Using PBE in VASP, I searched for the strain along [001] under uniaxial stress at which Ca3Al2N4 (C2/c) has a volume per atom of 13.487 Å³, to within 0.010 Å³. The available runs cover -2, -1, 0, +1 and +2 % and nothing in between.

I start at 0 % and get 13.553 Å³.
With the value too high, I used what is known from physics: stretching a crystal usually gives it more volume. That pointed me to -2 %, and the run gave 13.419 Å³.
By a linear estimate from the last two runs, the target lies near -1.0 %. I run the closest available setting, -1 %, and get 13.486 Å³.
This result meets the target within the tolerance, and three runs were enough.